At which strain along [0001] under uniaxial stress does the transverse strain of GaIn4As4P (R3m) reach -0.51 %, within 0.06 %? This is determined by calculations with PBEsol in VASP 6.6.1. No settings other than -2.4, -1.2, +1.2 and +2.4 % were considered in the calculations.

The first run, at -1.2 %, gives 0.29 %.

The next run used +2.4 %, which gave -0.53 %. This setting was chosen on the side indicated by physics, since a crystal that is stretched in one direction usually shrinks across it and the preceding value was too high.

The target -0.51 % is thereby reached within the tolerance, and no further runs were made.